## Films with (010) faces that contain chlorine screened for a target ionisation energy

The aim is to identify, among 10 films with (010) faces that contain chlorine, one whose ionisation energy equals 5.3 eV within 0.2 eV. Each candidate is calculated separately in GPAW using PBE.

For each candidate, the band gap is available from earlier work and appears in the table below.

| candidate | crystal structure | film | band gap (eV) |
|---|---|---|---|
| Na2MnCl4(010) | Pbam | 6.0 Å | 2.042 |
| Cs2BrCl(010) | C2/m | 10.2 Å | 3.876 |
| Cs3ClO(010) | Pnma | 4.5 Å | 1.138 |
| BaCl2(010) | Pnma | 4.7 Å | 5.732 |
| Cu2ICl(010) | Pmc2_1 | 7.0 Å | 1.671 |
| Y2Cl3(010) | C2/m | 3.8 Å | 0.168 |
| CsGeBr2Cl(010) | Cm | 16.0 Å | 2.286 |
| BiSeCl(010) | Pnma | 4.2 Å | 2.319 |
| GaCuAsCl(010) | Cc | 11.8 Å | 0.851 |
| KCdCl3(010) | Pnma | 6.1 Å | 3.572 |

Earlier results for films with (010) faces that contain chlorine show that those with a larger band gap mostly have a higher ionisation energy. This trend guides the choice of the next candidate.

The initial calculation, for BaCl2(010), returns 7.9 eV. That is too high, so the next candidate has a smaller band gap: KCdCl3(010), at 3.572 eV. It gives 7.2 eV. Too high, so Cu2ICl(010) is tried next, with a smaller band gap of 1.671 eV. Its result is 4.8 eV. The straight line defined by the last two results meets the target at a band gap of approximately 2.067 eV. The next calculation is therefore for Na2MnCl4(010), whose band gap of 2.042 eV is the closest available, and it gives 5.3 eV. The result is within the tolerance, and the search ends with this crystal.